I search for the share of Si replaced by Ge that gives Si3Sn (P3m1) a lattice parameter a of 4.0191 Å (tolerance 0.0070 Å), calculating with PBEsol in GPAW. The settings available to me are 0, 33.3, 66.7 and 100 %, and no others.

Run 1, at 66.7 %, gives 4.1006 Å. That is too high, and one run does not tell me which way to move, so I try 0 % next. It gives 4.0150 Å. That is within the tolerance, so I stop here after two runs.